**Which of the crystals of space group P6_3mc that contain carbon has the required density of states near the Fermi level**

Using PBEsol in GPAW 26.7.0, we calculate the density of states near the Fermi level of 9 crystals of space group P6_3mc that contain carbon one by one until we find a value within 0.020 states/eV per atom of 0.161 states/eV per atom.

The volumes per atom of the candidates, known from earlier calculations, are as follows:

| candidate | volume per atom (Å³) |
|---|---|
| NbSiC2 | 12.159 |
| TiRuCN | 10.086 |
| Ge3C | 17.103 |
| TiC | 11.527 |
| NbC | 12.760 |
| CrRuCN | 8.932 |
| WC | 12.439 |
| ScTaInC | 16.257 |
| RuWCN | 10.235 |

In earlier results for crystals of space group P6_3mc that contain carbon, candidates with a larger volume per atom mostly showed a lower density of states near the Fermi level. That trend guides the selection here. Run 1: NbC, giving 0.569 states/eV per atom. To bring the value down toward the target, we try a larger volume per atom. Ge3C, at 17.103 Å³, gives 0.174 states/eV per atom. This crystal meets the target of 0.161 states/eV per atom within the tolerance, so it is the one we were looking for, found after two runs.